Finding the share of Co replaced by Ni that gives LiCo2Ge (Heusler) a set volume per atom

Question: at which share of Co replaced by Ni does the volume per atom of LiCo2Ge (Heusler) reach 10.824 Å³, within 0.020 Å³? Answered with r2SCAN calculations in the unnamed plane-wave code. The available settings are 0, 33.3, 50, 83.3 and 100 %, and no runs can be made at other values.

At 83.3 % the calculation gives 10.993 Å³. Too high. One run does not show which way to go, so a second run is made at 100 %: 11.076 Å³. From a linear estimate, the target lies at about 49 %. Running the nearest setting, 50 %: 10.811 Å³. That lies close enough to the target of 10.824 Å³, and the search stops here after three runs.